Here, 10 crystals of space group I-4m2 that contain nitrogen are candidates for a minimum optical phonon frequency of 137.75 cm⁻¹, with a tolerance of 9.00 cm⁻¹. Their minimum optical phonon frequencies are calculated singly with PBE, run in VASP, until one fits.

Each candidate's mean atomic mass is known from the outset and appears in the table below.

| candidate | mean atomic mass (u) |
|---|---|
| AlB2PN2 | 17.93 |
| AlIn2As2N | 70.08 |
| In3As2N | 84.72 |
| GaIn2As2N | 77.20 |
| Al3P2N | 26.15 |
| YSc2InN4 | 43.71 |
| AlGa2As2N | 55.05 |
| AlIn2N3 | 49.77 |
| B3PN2 | 15.24 |
| Al2Ga3N5 | 33.32 |

Among crystals of space group I-4m2 that contain nitrogen, previous calculations indicate that a higher mean atomic mass usually goes with a lower minimum optical phonon frequency. This trend informs which candidate to examine next. Beginning with B3PN2, the minimum optical phonon frequency is found to be 354.34 cm⁻¹. The result exceeds the target, and the search turns to a higher mean atomic mass. The choice is AlIn2As2N, at 70.08 u, which yields 64.92 cm⁻¹. Linear estimation gives a mean atomic mass of about 56.28 u for the target. Among the candidates left, AlGa2As2N lies nearest at 55.05 u, and its result is 76.02 cm⁻¹. Too low, then. Moving to a lower mean atomic mass leads to YSc2InN4 (43.71 u), for which the calculation returns 133.59 cm⁻¹. The result identifies this crystal as the one sought, which concludes the search.